**Which of the cadmium-doped crystals has the wanted change in volume per atom**

The aim is a change in volume per atom of 1.042 %, within 0.070 %, among 12 cadmium-doped crystals. Each candidate gets its own HSE06 calculation in the unnamed plane-wave code.

Previous calculations give these distances to the site's neighbours for the candidates.

| candidate | crystal structure | defect | mean distance to neighbours (Å) |
|---|---|---|---|
| GaCuTe2 | I-42d | Cd-doped, cell of 40 atoms | 2.79 |
| Ti3Au | Pm-3n | Cd-doped, cell of 64 atoms | 2.88 |
| GeTe | R3m | Cd-doped, cell of 32 atoms | 3.08 |
| AlCu | C2/m | Cd-doped, cell of 30 atoms | 2.81 |
| ZnSe | zinc blende | Cd-doped, cell of 54 atoms | 2.61 |
| Cs3K2AgSb2 | R-3m | Cd-doped, cell of 32 atoms | 2.72 |
| NbAl3 | I4/mmm | Cd-doped, cell of 36 atoms | 2.86 |
| GaInCuAgSe4 | I-4 | Cd-doped, cell of 32 atoms | 2.66 |
| Mg2ZnSe2S | Cmc2_1 | Cd-doped, cell of 48 atoms | 2.58 |
| In3Pd2 | P-3m1 | Cd-doped, cell of 30 atoms | 2.80 |
| MgGa2SiN4 | I-42m | Cd-doped, cell of 40 atoms | 2.17 |
| Bi | R-3m | Cd-doped, cell of 32 atoms | 3.36 |

Earlier results for cadmium-doped crystals show that those with a larger distance to the site's neighbours mostly have a smaller change in volume per atom. This guides the choice among the candidates.

Starting with Cd-doped MgGa2SiN4, the result is 1.896 %.

Too high. Next is Cd-doped Mg2ZnSe2S, which has a larger distance to the site's neighbours (2.58 Å), giving 0.983 %.

Close enough to 1.042 %. This crystal is the one, found after two runs.